This search covers 11 crystals of four elements and targets a minimum direct gap of 5.20 eV within 0.20 eV. The minimum direct gap is calculated for each candidate in turn, with PBE0@PBE in GPAW. The crystal structures were relaxed beforehand with PBE. The table below gives the known mean atomic mass of every candidate.

```json
[
  {"candidate": "AuSn2BiO6", "structure": "Pmm2", "mean atomic mass (u)": 73.94},
  {"candidate": "YTaSi2O8", "structure": "I-4m2", "mean atomic mass (u)": 37.83},
  {"candidate": "Pb6Te3Se2S", "structure": "C2/m", "mean atomic mass (u)": 151.33},
  {"candidate": "SiGeSnO6", "structure": "P2", "mean atomic mass (u)": 35.05},
  {"candidate": "Cd6TeSe2S3", "structure": "P31m", "mean atomic mass (u)": 88.02},
  {"candidate": "Zr2HfGeS8", "structure": "P-42m", "mean atomic mass (u)": 57.50},
  {"candidate": "Hf2SiGeO8", "structure": "Cmm2", "mean atomic mass (u)": 48.81},
  {"candidate": "Ba2ZnBiSb", "structure": "Ima2", "mean atomic mass (u)": 134.16},
  {"candidate": "HfAl2PbO6", "structure": "R32", "mean atomic mass (u)": 53.56},
  {"candidate": "Ge2SnTe2S", "structure": "Cm", "mean atomic mass (u)": 91.87},
  {"candidate": "NaLaZr2O6", "structure": "I-42m", "mean atomic mass (u)": 44.03}
]
```

In earlier results for crystals of four elements, candidates with a higher mean atomic mass were mostly those with a smaller minimum direct gap. This informs which one we try next.

AuSn2BiO6 comes first, and its minimum direct gap is 2.18 eV. The result is below the target. Next is SiGeSnO6, with a lower mean atomic mass of 35.05 u, giving 5.32 eV. This crystal fits the search, and no further candidates need to be checked.